We want to find the pressure at which Cd5SeS4 (R3m) attains a lattice parameter a of 4.24 Å, to within 0.01 Å. This is done with a series of calculations using PBE in VASP 6.6.1. A run is possible at each of 0, 2, 4 and 6 GPa, and these are the only settings we can use.

A first calculation at 4 GPa returns 4.14 Å.

The result up to this point is too low. It is known that pressure usually shortens the lattice parameters, so the setting has to be shifted accordingly, and with 0 GPa the calculation gives 4.23 Å.

That is within the tolerance around the target of 4.24 Å, which brings the search to an end.